**Selecting among films that contain nitrogen by ionisation energy**

Which of 11 films that contain nitrogen has an ionisation energy of 5.47 eV, within 0.09 eV? We answer this by calculating the ionisation energy of one candidate after another with r2SCAN in VASP 6.6.1.

For each candidate, the band gap from earlier calculations is given below.

\begin{tabular}{lrrr}
\hline
candidate & crystal structure & film & band gap (eV) \\
\hline
YScInN3(010) & Imm2 & 9.4 Å & 1.657 \\
CdSiSbN(11-20) & P3m1 & 5.9 Å & 0.977 \\
Li4HN(001) & I4\_1/a & 7.4 Å & 1.185 \\
YSc2InN4(100) & I4/mmm & 9.3 Å & 1.382 \\
Si3As3N(0001) & P6\_3/m & 9.6 Å & 1.344 \\
TaNO(001) & P2\_1/c & 10.3 Å & 2.211 \\
ScGaN2(11-20) & P3m1 & 5.0 Å & 1.851 \\
AlGa3P2N2(010) & Cm & 5.3 Å & 1.226 \\
SiN2(001) & Pa-3 & 8.9 Å & 3.871 \\
CsCSN(100) & Pnma & 12.3 Å & 4.865 \\
B4PN3(010) & Cm & 6.8 Å & 1.621 \\
\hline
\end{tabular}

Earlier results for films that contain nitrogen link a larger band gap to a higher ionisation energy in most cases, and the candidates are chosen accordingly.

1. As the first candidate, B4PN3(010) has an ionisation energy of 5.87 eV.
2. To lower the result, we select AlGa3P2N2(010), with a smaller band gap of 1.226 eV. Its value is 5.56 eV.

With a result matching 5.47 eV, this crystal is the one sought, identified after two runs.